## Finding the biaxial strain in the (001) plane at which NaLiSn4As4 (P2/m) reaches a target density

At which biaxial strain in the (001) plane does the density of NaLiSn4As4 (P2/m) reach 5.47 g/cm³, within 0.01 g/cm³? Calculations with r2SCAN in the unnamed plane-wave code should answer this. Calculations can be done at -1.6, -0.8, 0, +0.8 and +1.6 % and at no other setting.

Run one is at -0.8 % and yields 5.40 g/cm³.

We are too low at the moment. Since stretching a crystal usually lowers its density, -1.6 % is the sensible next step. It comes out at 5.47 g/cm³.

That matches 5.47 g/cm³ within the tolerance, so no more runs are needed.